## SnO2 (rutile): adjusting the pressure to set the minimum direct gap

The task is to find the pressure that gives SnO2 (rutile) a minimum direct gap of 1.30 eV within 0.03 eV. Each run is a PBEsol calculation in VASP 6.6.1. Runs are restricted to the following settings: 0, 4, 8 and 12 GPa.

The first run is at 0 GPa and gives 0.88 eV.

The first result, taken at the outermost setting, was under the target. The search can only move one way from there, so 8 GPa followed, giving 1.29 eV.

That is within the tolerance, so the search stops here.